Setting the volume per atom of TiMoN2 (Imm2) by biaxial strain in the (001) plane

For TiMoN2 (Imm2), the biaxial strain in the (001) plane is varied until the volume per atom equals 9.681 Å³ within 0.020 Å³. Each run is a PET-MAD-S 1.6 calculation in UPET. Runs are available only at the following settings: -2.4, -1.6, -0.8 and 0 %.

At 0 %, the first result is 9.809 Å³. Value so far: too high. Known behaviour: stretching a crystal usually gives it more volume. Next setting: -0.8 %, result 9.687 Å³. The target of 9.681 Å³ is met within tolerance, and the search stops here.